For FeCo (CsCl type), I searched for the pressure that sets its volume per atom to 10.426 Å³, within 0.009 Å³, using LDA in VASP. Only the following settings could be computed: 0, 1.5, 3 and 4.5 GPa.

I started at 0 GPa and got 10.546 Å³. So far the value was too high. It is well established that pressure lowers the volume per atom, so the next setting to try was 3 GPa, and it gave 10.425 Å³.

This falls within the tolerance, and I stopped there. An interpolation between the runs suggests that exactly 10.426 Å³ is reached near 2.98 GPa.